This entry records a search over biaxial strain in the (001) plane for GeO2 (rutile). The target is a density of 6.297 g/cm³, within 0.030 g/cm³, and each run is a rigid-ion Morse calculation in LAMMPS. The available runs cover -3, -1.5, 0, +1.5 and +3 % and nothing in between.

Starting at 0 %, I obtain 6.159 g/cm³. At this point the value was too low, and it is known that stretching a crystal usually lowers its density. Following that, I tried -3 %, which gave 6.407 g/cm³. By a linear estimate from the last two runs, the target lies near -1.7 %. I run the closest available setting, -1.5 %, and get 6.284 g/cm³. This lies close enough to the target of 6.297 g/cm³, and I stopped after three runs.